Among 9 crystals that contain tin, a crystal with an effective electron mass within 0.02 mₑ of 0.63 mₑ is sought. Each candidate is calculated in turn with optB88-vdW, using CP2K 2026.2. The following table gives each candidate with its band gap, taken from earlier calculations.

\begin{tabular}{lrr}
\hline
candidate & structure & band gap (eV) \\
\hline
ZrSiGe3SnN8 & Pm & 1.3 \\
Sr2TiSnO6 & I4/m & 2.7 \\
CaSnB2O6 & R-3 & 3.7 \\
SnC & P6\_3mc & 1.2 \\
SnPb3Te4 & Pm-3m & 0.4 \\
Ge3SnSe2S2 & Pm & 1.0 \\
SiGe3SnPbN8 & Pm & 0.7 \\
Zr2PtSnS8 & C2/m & 0.5 \\
Si3Sn2C5 & P3m1 & 1.3 \\
\hline
\end{tabular}

Earlier results for crystals that contain tin show that those with a larger band gap mostly have a larger effective electron mass. This trend guides the choice of candidates.

The search begins with SnPb3Te4. Its effective electron mass is 0.12 mₑ. This lies below the target. With its larger band gap of 2.7 eV, Sr2TiSnO6 is calculated next and gives 0.55 mₑ. The value is too low, so we turn to CaSnB2O6, whose band gap is larger at 3.7 eV. Its result is 0.73 mₑ. After three runs, the search was closed without finding the sought crystal. The results indicate that a match requires band gap from 2.7 eV to 3.7 eV. None of the candidates not yet computed lies within these bounds. The best result was 0.55 mₑ, obtained for Sr2TiSnO6.